### Controlling the strain normal to the plane of Ti2SiGeN4O2 (P1) with the biaxial strain in the (001) plane

The question is at which biaxial strain in the (001) plane the strain normal to the plane of Ti2SiGeN4O2 (P1) reaches 1.0 %, within 0.1 %. I answered it with MACE-MPA-0 calculations in MACE 0.3.16. Calculations can only be done at -1, -0.5, +0.5 and +1 %.

The first run, at +1 %, gives −1.0 %. So far the value is too low. The next setting follows from the fact that a crystal that is stretched in a plane usually gets thinner across it, which points to +0.5 %. Its result is −0.5 %. Drawing a straight line through the last two results gives roughly −1.00 %. The next run is at −1 %, the nearest available setting, and gives 1.0 %. That meets the target within the tolerance, and the search ends there.